### Setting pressure to reach a chosen minimum optical phonon frequency in Al2Co (P-3m1)

This brief records a search for the pressure that brings the minimum optical phonon frequency of Al2Co (P-3m1) to 179.06 cm⁻¹, to within 1.00 cm⁻¹, using EAM as implemented in LAMMPS. Results can be obtained at 0, 2, 4 and 8 GPa. Intermediate or additional settings are not available.

The first run, at 0 GPa, gives 171.91 cm⁻¹. An extreme setting was used for the first run, and the resulting value fell short of the target. The remaining settings all lie on one side of it. Of these, 4 GPa came next and gave 186.55 cm⁻¹. A straight line through the last two runs reaches the target at about 2.0 GPa. The nearest available setting, 2 GPa, gives 178.76 cm⁻¹. With this result inside the tolerance, the search stops.